This part asks at which pressure the lattice parameter a of Li2SiPb (P6_3/mmc) comes to 4.8237 Å, with a tolerance of 0.0030 Å. To answer this, calculations were run with PBEsol in GPAW. Calculations can only be carried out at the following settings: 0, 0.5, 1 and 2 GPa.

The search starts at 0 GPa, where the result is 4.8412 Å. At this stage the value is too high. Since pressure usually shortens the lattice parameters, the search moved to 1 GPa, and the calculation there gave 4.8080 Å.

Drawing a straight line through the last two results puts the target at about 0.53 GPa. The closest available setting is 0.5 GPa, and there the value is 4.8241 Å. Since this lies within the tolerance, no further runs are needed.